At what pressure does the lattice parameter c of AlB3N4 (Imm2) reach 4.7036 Å, within 0.0008 Å? Calculations with revPBE+D3 in SIESTA 5.4.2 answer this. We may pick from 0, 1.5, 3 and 4.5 GPa. No other setting can be run.

We start at 0 GPa. The result is 4.7199 Å. Here the result is too high. It is known that pressure usually shortens the lattice parameters. Following this, we try 3 GPa. It yields 4.7087 Å.

The linear estimate from the last two runs is 4.4 GPa. Nearest to that is 4.5 GPa, which gives 4.7038 Å. This is within the tolerance. The search ends.